Choosing the biaxial strain in its plane that gives MgSnSeS (single layer) a wanted film height

The task is to find the biaxial strain in its plane that gives MgSnSeS (single layer) a film height of 4.723 Å. The result may differ from the target by 0.005 Å. Each run uses PET-OMat-S in UPET. Calculations are available only at 0, +0.75, +1.5 and +2.25 %.

The first run is at 0 %. It gives 4.832 Å. With the starting setting at the edge of what is available and its result above the target, the search can only proceed in one direction. It moves to +1.5 %, where the calculation returns 4.759 Å. The last two runs define a straight line. That line meets the target at about +2.24 %. The next run is at the nearest available setting, +2.25 %, and gives 4.725 Å. The result lies within the tolerance. The search took three runs in total.